This section looks for a crystal among 12 crystals that contain copper whose maximum zone-centre phonon frequency without LO shift is 467.87 cm⁻¹, within 20.00 cm⁻¹. Candidates are calculated one after another with MACE-MPA-0 in MACE.

Listed below is the mean nearest-neighbour distance of the candidates, as found in earlier calculations.

| candidate | mean nearest-neighbour distance (Å) |
|---|---|
| InCo3CuAg (P3m1) | 2.571 |
| CdCu7O8 (P3m1) | 1.975 |
| Zr2FeCuO6 (R3) | 2.070 |
| TaNi3CuW (R3m) | 2.494 |
| CuW (CsCl type) | 2.613 |
| CoNi2Cu2 (R3m) | 2.492 |
| HfCdCu2O4 (P-3m1) | 1.898 |
| FeCo2Ni4Cu (Pmm2) | 2.491 |
| Ba2Cu3O5 (Cmmm) | 2.103 |
| Cu4SeS3 (P3m1) | 2.280 |
| ErCoCuB2 (I-4m2) | 2.168 |
| InCuSe2 (I-42d) | 2.499 |

Guided by earlier results for crystals that contain copper, the search assumes that a larger mean nearest-neighbour distance mostly means a lower maximum zone-centre phonon frequency without LO shift.

The first candidate is InCuSe2, and its maximum zone-centre phonon frequency without LO shift comes out as 197.51 cm⁻¹.

Too low. The search turns to Ba2Cu3O5, whose mean nearest-neighbour distance of 2.103 Å is smaller, and finds 514.61 cm⁻¹.

By a linear estimate from the last two results, the target corresponds to a mean nearest-neighbour distance of about 2.161 Å. Among those left, ErCoCuB2 is nearest with 2.168 Å. It gives 368.74 cm⁻¹.

The search closes here with no crystal found, after three runs. Expected range for mean nearest-neighbour distance, from the results and the search rule: 2.103 Å to 2.168 Å. No candidate that is still untried lies within it. Closest result: 514.61 cm⁻¹, for Ba2Cu3O5.